This section describes a search for the strain along [0001] under uniaxial stress that brings the transverse strain of Sc4AlGeC2 (P-6m2) to 0.494 %, with a tolerance of 0.050 %. All runs use PBE in GPAW 26.7.0. No setting other than -3, -1.5, +1.5 and +3 % can be used in a run.

Starting at +3 %, the first result is −0.421 %. The value obtained so far is too low. Since a crystal that is stretched in one direction usually shrinks across it, the next run is made with −1.5 %, which gives 0.243 %. The last two runs are joined by a straight line, which meets the target at roughly −3.2 %. A run at −3 %, the nearest available setting, yields 0.526 %. With this result inside the tolerance, the search is complete after three runs.